# Effect of strain along [11-20] under uniaxial stress on the band gap of AlN (wurtzite), with a target value in view

Question: what strain along [11-20] under uniaxial stress gives AlN (wurtzite) a band gap of 4.11 eV, within 0.01 eV? The runs below use PBE as implemented in FLEUR MaX-R8.1. Available settings: -2.25, -1.5, -0.75 and 0 %. Calculations at other settings are not possible.

Starting at 0 %, I get 4.05 eV. My first run used the setting at one end of the range, and its result came out too low. That leaves only settings on one side, so I ran -0.75 % next, which gives 4.11 eV. This meets the target within the tolerance, which ends the search after two runs.